**A worked search through sheets that contain fluorine for a given band gap**

The question is which of 8 sheets that contain fluorine has a band gap of 4.44 eV, within 0.10 eV. It is answered by calculating the band gap of the candidates one by one, with PBE in CP2K 2026.2.

Earlier calculations have provided the mean nearest-neighbour distance of all candidates. They are collected in the following table.

| candidate | mean nearest-neighbour distance (Å) |
|---|---|
| Hf2BrN2F | 2.286 |
| BaSrI2F2 | 2.892 |
| SrIF | 2.847 |
| PbF2 | 2.508 |
| BaIF | 3.018 |
| CdF2 | 2.290 |
| Zr3Cl2F4 | 2.348 |
| ZrF2 | 2.270 |

Earlier results for sheets that contain fluorine show that those with a larger mean nearest-neighbour distance mostly have a larger band gap. This is used to guide the choice of the next candidate.

First, PbF2 is calculated, and a value of 3.45 eV is found.

A larger mean nearest-neighbour distance should bring the value up, so SrIF is chosen, with 2.847 Å. Its result is 4.53 eV.

The crystal that was sought has thus been found.